## Screening crystals that contain lithium for a chosen maximum zone-centre phonon frequency without LO shift

Among 13 crystals that contain lithium, one with a maximum zone-centre phonon frequency without LO shift of 164.2 cm⁻¹ is sought. The tolerance is 20.0 cm⁻¹. Candidates are calculated one after another with PET-OMat-S in UPET 0.3.1. The following table gives the volume per atom of each candidate. The values come from earlier calculations.

| candidate | structure | volume per atom (Å³) |
|---|---|---|
| Li2MnCo3O8 | R3m | 9.783 |
| Li2MoGeO6 | R-3 | 9.766 |
| LiCd | Fd-3m | 19.217 |
| KLi2CuS2 | P-6m2 | 18.561 |
| Li4InAuPb2 | R-3m | 19.442 |
| CaLi3MnAs3 | R-3 | 19.766 |
| LiPt3B | P6/mmm | 14.591 |
| Li3Mg | P6_3/mmc | 20.107 |
| LiGe2BiO6 | P4/mmm | 10.912 |
| NaLiGe2 | C2/c | 26.600 |
| Li2TaAsO6 | P4/m | 10.505 |
| LiSnPb2 | Heusler | 27.655 |
| LiScTeS | Pmm2 | 22.718 |

The choice of candidates is guided by earlier results. For crystals that contain lithium, those with a larger volume per atom mostly have a lower maximum zone-centre phonon frequency without LO shift.

The search starts with Li2MnCo3O8. The result is 635.1 cm⁻¹.

Too high a value calls for a larger volume per atom. The next candidate is LiScTeS, at 22.718 Å³. The result is 389.9 cm⁻¹.

The value is above the target. The next candidate should have a larger volume per atom. LiSnPb2 has 27.655 Å³, and it gives 155.7 cm⁻¹.

The tolerance is met. The search ends after three runs.